Which of 11 crystals that contain oxygen has an electronic permittivity of 4.571, to within 0.100? The electronic permittivity is calculated for one candidate after another with PBEsol in VASP. Each candidate's minimum direct gap, taken from earlier calculations, appears in the following table.

| candidate | minimum direct gap (eV) |
|---|---|
| Li2TiSiO5 (P4/nmm) | 3.67 |
| ZrSnPb2O6 (Fm-3m) | 2.49 |
| KNa2AuO2 (I4mm) | 2.29 |
| Mg2GeO4 (P-3m1) | 3.43 |
| LuMgAlO4 (I4mm) | 1.91 |
| CaMoPb2O6 (Fm-3m) | 1.75 |
| CaSc2TiO6 (Imm2) | 2.87 |
| Li6PIO5 (F-43m) | 5.28 |
| SiO2 (C2) | 5.73 |
| ZrHfTi2O8 (Imm2) | 2.53 |
| CO2 (Fd-3m) | 3.94 |

For crystals that contain oxygen, earlier results indicate that electronic permittivity mostly falls where minimum direct gap is larger. The search uses this to pick candidates.

For the first candidate, ZrSnPb2O6, the electronic permittivity comes out at 6.558. Since the result is too high, CO2 is chosen next for its larger minimum direct gap of 3.94 eV, and it gives 2.925. Next, Mg2GeO4 is chosen, since its minimum direct gap of 3.43 eV lies nearest to the 3.28 eV given by a straight line through the last two results. It gives 3.165. Too low. Next is ZrHfTi2O8, whose minimum direct gap of 2.53 eV is smaller, with a result of 6.288. From the last two results, a straight line points to a minimum direct gap of about 3.02 eV. Closest to that is CaSc2TiO6, with 2.87 eV, which gives 4.729. Closest so far is CaSc2TiO6, at 4.729. Based on the results and the search rule, the wanted minimum direct gap lies between 2.87 eV and 3.43 eV, but none of the candidates still untried falls there. The search is therefore closed without a match.